## Screen of crystals that contain lanthanum by minimum direct gap

This section looks for a crystal among 14 crystals that contain lanthanum whose minimum direct gap is 3.984 eV, within 0.200 eV. Candidates are calculated one after another with PBE0 in VASP. For the crystal structures, a prior relaxation with PBE was used. Already available for all candidates is the mean atomic mass, given in this table.

| candidate | mean atomic mass (u) |
|---|---|
| RbLaHf2O6 (P4/mmm) | 67.74 |
| RbLaTi2O6 (P4/mmm) | 41.61 |
| LaScAl2O6 (P-3m1) | 33.38 |
| LaScAl2O6 (P4/mmm) | 33.38 |
| LaYCr2O6 (R3) | 42.78 |
| BaLa3P3S (P-6m2) | 84.88 |
| LaScAlBiO6 (R3) | 51.58 |
| BaLa3As3S (P-6m2) | 101.36 |
| LaY3O6 (Pm) | 50.16 |
| LaYO3 (P3m1) | 55.16 |
| LaYO3 (P-3m1) | 55.16 |
| LaScF6 (P2/m) | 37.23 |
| LaScSi2O7 (C2) | 32.00 |
| La2TiPbO6 (R-3) | 62.89 |

Earlier results for crystals that contain lanthanum show that those with a higher mean atomic mass mostly have a smaller minimum direct gap. This guides the choice of candidates.

1. Starting with LaScAl2O6 (P-3m1), the calculation gives 6.139 eV.
2. Since the value is above the target, a candidate with a higher mean atomic mass is chosen: La2TiPbO6, at 62.89 u. Its result is 4.037 eV.

This crystal is the one that was looked for, found after two runs.